Finding a target ionisation energy among films that contain selenium

The aim is to find, among 17 films that contain selenium, one with an ionisation energy of 6.13 eV, to within 0.07 eV. Candidates are calculated one after another with PBEsol, using Quantum ESPRESSO. Here are the band gaps of all candidates, taken from earlier calculations.

```
candidate          crystal structure    film  band gap (eV)
Pb3SeS2(110)                  I4/mmm  11.9 Å          0.997
Hg5SeS4(100)                   I-4m2   8.4 Å          0.613
Ge4TeSeS2(010)                    Cm   4.0 Å          0.953
Hg5Se4S(11-20)                   R3m   6.5 Å          0.696
Zn2SeS(11-20)                   P3m1   5.8 Å          2.543
Zn5Se2S3(11-20)                  R3m   5.8 Å          2.442
MgCd4Se5(100)                  I-4m2   8.6 Å          1.519
SnPbSeS(11-20)                   R3m  10.5 Å          0.413
Bi3SbTe5Se(010)                   Cm   8.6 Å          0.640
Cd2SeS(11-20)                    R3m   4.2 Å          1.967
Zn4SeS3(010)                      Cm   5.8 Å          2.642
Pb5Te2Se2S(11-20)                R3m   4.4 Å          1.374
Ge2TeSe(11-20)                   R3m   8.1 Å          0.569
Na2Se(110)              antifluorite  19.4 Å          1.915
In4CdP4Se(11-20)                 R3m   8.4 Å          1.191
Zn2TeSe(11-20)                  P3m1   8.3 Å          1.937
Na2Se3(110)                   Cmc2_1   5.8 Å          1.352
```

Among films that contain selenium, a larger band gap has mostly gone with a higher ionisation energy in earlier results. The search uses this to pick candidates. The first candidate is Ge4TeSeS2(010), with an ionisation energy of 4.93 eV. Since the value lies below the target, we take Zn5Se2S3(11-20), whose band gap is larger at 2.442 eV. Its result is 6.00 eV. A straight line through the last two results puts the target at a band gap of about 2.623 eV. Of the crystals left, Zn4SeS3(010) comes nearest, at 2.642 eV, and gives 6.12 eV. That matches the target 6.13 eV within the tolerance, and the search ends after three runs.